**Search for a target net spin moment per atom among films that contain silicon**

Which of 16 films that contain silicon has a net spin moment per atom of 2.46 μB, within 0.06 μB? The net spin moment per atom is calculated for one candidate at a time with PBEsol in VASP 6.6.1.

Earlier calculations give the following mean nearest-neighbour distances for the candidates.

```
candidate	crystal structure	film	mean nearest-neighbour distance (Å)
GdZnSi(11-20)	P-6m2	8.2 Å	2.58
FeMoSi2(001)	P2_1	9.4 Å	2.35
CoRuSiGe(100)	P2_1	9.2 Å	2.32
ZrCoNiSi2(100)	I-4m2	5.6 Å	2.32
MnSi(001)	P2_13	8.9 Å	2.31
NiMoSi(110)	half-Heusler	7.8 Å	2.36
VNiSi(110)	half-Heusler	9.6 Å	2.30
LaMnRuSi2(100)	I-4m2	8.1 Å	2.50
TiNi2Si3(111)	–	12 Å, Ti at the surface	2.32
CoMoSi(110)	half-Heusler	5.8 Å	2.31
TaNi2Si3(111)	–	12 Å, Ta at the surface	2.33
CdCoIrSi(110)	P4mm	4.0 Å	2.40
CoNiSi2(110)	Pmm2	4.3 Å	2.29
Mn2RuSi(110)	F-43m	4.0 Å	2.42
MnSiSb2(11-20)	P3m1	6.0 Å	2.57
HfCoIrSi2(110)	Cmme	4.8 Å	2.34
```

Earlier results for films that contain silicon show that those with a larger mean nearest-neighbour distance mostly have a larger net spin moment per atom, which guides the choice of candidates.

The first candidate, ZrCoNiSi2(100), gives a net spin moment per atom of 0.06 μB. To raise the result, GdZnSi(11-20), with a larger mean nearest-neighbour distance of 2.58 Å, is calculated next: 2.44 μB. This crystal is therefore the one sought, and the search ends.